The question is which of 12 crystals of space group I-4m2 that contain oxygen has a mean nearest-neighbour distance of 1.9736 Å, within 0.0100 Å. The mean nearest-neighbour distance is calculated with r2SCAN in VASP 6.6.1, one candidate after the other.

The table lists the mean atomic mass of each candidate. These values are already known.

| candidate | mean atomic mass (u) |
|---|---|
| LiLaNb2O7 | 40.33 |
| Lu2TaNbO8 | 62.65 |
| NbWO4 | 56.79 |
| Zn4CdO5 | 45.39 |
| TiGeO4 | 30.75 |
| YNbSiGeO8 | 34.21 |
| Y2VPO8 | 32.31 |
| NbBiO4 | 60.98 |
| ScNbSiGeO8 | 30.55 |
| BaSrCu4O4 | 54.31 |
| LaNbSiGeO8 | 38.38 |
| Ti2CO2 | 27.95 |

Among crystals of space group I-4m2 that contain oxygen, a higher mean atomic mass mostly goes with a larger mean nearest-neighbour distance. Earlier results show this, and the search uses it.

1. We start with Ti2CO2. It gives 1.8804 Å.
2. Below the target, so we move to a higher mean atomic mass. LaNbSiGeO8 has 38.38 u and gives 1.7888 Å.
3. LaNbSiGeO8 goes the wrong way. The mean atomic mass alone does not decide the result. We continue. Since the value is too low, the search moves to a higher mean atomic mass. The next candidate is NbBiO4, with 60.98 u. It gives 2.0527 Å.
4. Linear estimate: a mean atomic mass of about 54.21 u. Nearest remaining candidate: BaSrCu4O4 (54.31 u). Result: 1.9765 Å.

The search is complete. This is the crystal it was looking for.